SrTiO3 (cubic perovskite): steering its volume per atom with the biaxial strain in the (001) plane

We look for the biaxial strain in the (001) plane that gives SrTiO3 (cubic perovskite) a volume per atom of 11.87 Å³, within 0.02 Å³, using rigid-ion Morse calculations in LAMMPS. The available runs cover -1.6, -0.8, 0, +0.8 and +1.6 % and nothing in between.

Starting from +0.8 %, the calculation gives 12.17 Å³.

The value so far is too high. Since stretching a crystal usually gives it more volume, the next setting to try is -0.8 %, which gives 11.98 Å³.

A straight line through the last two runs reaches the target at about -1.73 %. The nearest available setting is -1.6 %, which gives 11.88 Å³.

The value meets the target of 11.87 Å³ within the tolerance. The search is complete after three runs.